This search went through 13 crystals of space group P-43m that contain sulfur to find one with a band gap of 1.972 eV, within 0.060 eV, with the band gap obtained for each candidate in turn from HSE06@PBE calculations in GPAW 26.7.0. The crystal structures had been relaxed beforehand with PBEsol.

The table below gives the mean atomic mass of every candidate, which was known beforehand.

| candidate | mean atomic mass (u) |
|---|---|
| Zn4SeS3 | 54.58 |
| Cd4Te3S | 108.06 |
| K4SnS4 | 44.82 |
| Be4SeS3 | 26.40 |
| Cd4Se3S | 89.83 |
| Cs4SeS4 | 82.09 |
| Cd3HgS4 | 83.26 |
| Na2Cd3S4 | 56.83 |
| Zr3HfS8 | 59.05 |
| Cd4TeS3 | 84.18 |
| Zn4Te3S | 84.55 |
| Zn4Se3S | 66.31 |
| ZnCd3S4 | 66.36 |

Among crystals of space group P-43m that contain sulfur, earlier results indicated that the band gap was mostly smaller where the mean atomic mass was higher. The search was guided by this.

The search began with ZnCd3S4. Its band gap was calculated as 2.319 eV. The result was above the target, and we moved to a higher mean atomic mass with Cs4SeS4 (82.09 u), which gave 1.979 eV. This was the crystal in question, found after two runs.